# Candidates with a given minimum direct gap from crystals that contain hafnium

The target is a minimum direct gap of 2.113 eV, with a tolerance of 0.080 eV, among 10 crystals that contain hafnium. Each candidate is calculated in turn with PBEsol in the unnamed plane-wave code.

Each candidate's formation energy comes from earlier calculations and is shown in the following table.

| candidate | structure | formation energy (eV/atom) |
|---|---|---|
| HfTi2Pb3O9 | Cmmm | -2.42 |
| ZrHf2SnO8 | Pmm2 | -3.03 |
| HfPbO3 | cubic perovskite | -2.53 |
| Mg2HfGeO6 | R3 | -2.67 |
| Hf2Sb2O7 | Fd-3m | -2.34 |
| ZrHfPb2O6 | P4/mmm | -2.51 |
| HfNF | half-Heusler | -2.38 |
| HfO2 | P2_1/c | -3.57 |
| SrHfO3 | I4/mcm | -3.42 |
| ZrHfSi4N8 | Pm | -1.15 |

Guided by earlier results for crystals that contain hafnium, the search assumes that a higher formation energy mostly means a smaller minimum direct gap. A first calculation for HfPbO3 yields a minimum direct gap of 2.374 eV. With the result too high, Hf2Sb2O7 follows, having a higher formation energy of -2.34 eV/atom. It gives 2.160 eV. With this result, the search has found its crystal.